# Search over pressure for the target maximum zone-centre phonon frequency without LO shift of WMoS4 (P-6m2)

The aim here is to find the pressure at which WMoS4 (P-6m2) has a maximum zone-centre phonon frequency without LO shift of 481 cm⁻¹, to within 1 cm⁻¹. The runs were done with PBE+D3(BJ) in VASP. Calculations are available only at the following settings: 0, 2, 4 and 6 GPa.

The first run, at 0 GPa, gives 467 cm⁻¹. The first run sat at one end of the available settings and its value came out too low. That leaves only the settings on one side, so the next run uses 4 GPa, which gives 477 cm⁻¹. From the last two runs, a linear estimate places the target at about 5.6 GPa. At 6 GPa, the closest available setting, the result is 481 cm⁻¹. That is close enough to the target of 481 cm⁻¹, and the search ends.